This search looks for a net spin moment per atom of 0.6 μB, within 0.1 μB, among 9 crystals of three elements. Each candidate is calculated in turn with r2SCAN in the unnamed plane-wave code. All structures had been relaxed with PBE before these calculations. Earlier calculations give the density of states near the Fermi level of each candidate, as listed below.

```json
[
  {"candidate": "Mg4CuO5 (R-3m)", "DOS within 0.2 eV of the Fermi level (states/eV per atom)": 0.43},
  {"candidate": "CrFeAs (P-62m)", "DOS within 0.2 eV of the Fermi level (states/eV per atom)": 0.91},
  {"candidate": "Ti2NbO6 (P-3m1)", "DOS within 0.2 eV of the Fermi level (states/eV per atom)": 0.57},
  {"candidate": "CoNi2Pt (C2/m)", "DOS within 0.2 eV of the Fermi level (states/eV per atom)": 1.01},
  {"candidate": "TiVO4 (Imm2)", "DOS within 0.2 eV of the Fermi level (states/eV per atom)": 0.19},
  {"candidate": "Nb4CrN5 (C2/m)", "DOS within 0.2 eV of the Fermi level (states/eV per atom)": 0.42},
  {"candidate": "Fe4Co3Ni (Im-3m)", "DOS within 0.2 eV of the Fermi level (states/eV per atom)": 0.79},
  {"candidate": "MnFe2Co (Imm2)", "DOS within 0.2 eV of the Fermi level (states/eV per atom)": 0.70},
  {"candidate": "FeMoAs2 (Pmn2_1)", "DOS within 0.2 eV of the Fermi level (states/eV per atom)": 0.46}
]
```

The choice of candidates follows a trend in earlier results for crystals of three elements. There, a higher density of states near the Fermi level mostly comes with a larger net spin moment per atom.

We compute Nb4CrN5 first and obtain 0.3 μB.

The value lies below the target, so we move to a higher density of states near the Fermi level. FeMoAs2 has 0.46 states/eV per atom and gives 0.6 μB.

This crystal is therefore the one sought, and the search ends.